Biaxial strain in the (001) plane required for a specified minimum direct gap in SiGe4Sn (Imm2)

This memo records a search for the biaxial strain in the (001) plane at which SiGe4Sn (Imm2) has a minimum direct gap of 0.17 eV, within 0.01 eV, using r2SCAN in VASP. Structural relaxation was done separately, with PBEsol, prior to these calculations. Calculations can be carried out for -2, -1, 0 and +1 % only, and at no other setting.

A first calculation at 0 % returns 0.22 eV.

Since the result exceeds the target and a single point gives no direction, a probe at +1 % follows. It returns 0.16 eV.

This satisfies the tolerance, so no further runs are needed. Total: two runs.